Using the unnamed code at the r2SCAN+D3(BJ) level, we looked for a crystal among 10 crystals of three elements whose shear modulus is 100 GPa, within 3 GPa, one calculation at a time.

For each candidate, the volume per atom from earlier calculations is as follows:

| candidate | volume per atom (Å³) |
|---|---|
| Al4Se3S (P3m1) | 24.12 |
| LiWO3 (R-3c) | 10.30 |
| GaGeTe3 (P-31m) | 29.89 |
| AsTeS2 (P1) | 29.36 |
| MoTeSe (P-6m2) | 22.81 |
| Hf3Se5S (Cm) | 24.80 |
| TiSiO4 (Cmmm) | 9.02 |
| Bi4TeSe5 (Cm) | 30.37 |
| PdTeSe (P3m1) | 21.86 |
| W2TeS3 (Pmn2_1) | 19.88 |

For crystals of three elements, earlier results show that a larger volume per atom mostly goes with a lower shear modulus. The choice of candidate follows this.

The first candidate is TiSiO4, with a shear modulus of 162 GPa. The value is too high, so the next candidate, W2TeS3, has a larger volume per atom (19.88 Å³). It yields 40 GPa. That is too low, so next is a crystal with a smaller volume per atom: LiWO3, at 10.30 Å³. It gives 101 GPa. So LiWO3 is the answer, at 101 GPa, found in three runs.